We searched for the strain along [001] under uniaxial stress at which the transverse strain of Ta4VCN4 (Cm) equals -0.58 % to within 0.06 %. All runs used PET-MAD-S 1.6 as implemented in UPET. No setting other than -3, -1.5, +1.5 and +3 % is accessible to the calculations.

The starting point was -3 %, which gave 0.63 %. So far the result is too high. It is known that a crystal that is stretched in one direction usually shrinks across it. The search therefore moves to +1.5 %. There the value is -0.30 %. A linear estimate from the last two runs places the target near +2.9 %. We used the nearest available setting, +3 %, and obtained -0.57 %. The target of -0.58 % was met at +3 %, with -0.57 %, after three runs.